Finding the pressure that gives In4SbAsP2 (P-4m2) the lattice parameter c we want

We want the pressure at which the lattice parameter c of In4SbAsP2 (P-4m2) reaches 11.800 Å, within 0.020 Å, and we find it with PBEsol calculations in GPAW. We can only run calculations at 0, 2, 4, 6 and 8 GPa, so those are the settings we have to work with.

The first run, at 0 GPa, gives 12.154 Å. Right now we are too high. Here the physics helps: pressure usually shortens the lattice parameters. That points us to 2 GPa, which gives 12.019 Å. If we draw a straight line through the last two points, it reaches the target near 5.2 GPa. We run the closest available setting, 6 GPa, and get 11.786 Å. That is within the tolerance, so we stop here after three runs.